Using WC in FLEUR, we go through 10 crystals of four elements one at a time, looking for a band gap of 2.57 eV within 0.03 eV. Before these calculations, the crystal structures were relaxed with a different method, PBE.

Each candidate's mean atomic mass is known in advance, and the table lists it.

```
candidate   structure  mean atomic mass (u)
AlGaIn2N4        P3m1                 47.80
Cd3CoAgAu3       P4mm                136.87
SrGaSiH          P3m1                 46.61
NbSnPb2O6      P4/mmm                 72.20
ZnPbTeSe         P3m1                119.79
Sr2ZrTiO6        I4/m                 41.03
Zr2Hf2CN3        Cmmm                 74.18
Y2ScInN4         R-3m                 49.20
CuAgAu2Sn2       Cmcm                133.80
GaBSbAs           R3m                 69.30
```

Earlier results give a guide for crystals of four elements: when the mean atomic mass is higher, the band gap is mostly smaller. First up is NbSnPb2O6, with a band gap of 0.00 eV. That is too low, so next we take a crystal with a lower mean atomic mass: SrGaSiH, whose mean atomic mass is 46.61 u. It gives 0.37 eV. Below the target, so we choose Sr2ZrTiO6, whose mean atomic mass of 41.03 u is lower, and obtain 2.58 eV. That is within the tolerance, so the search is over.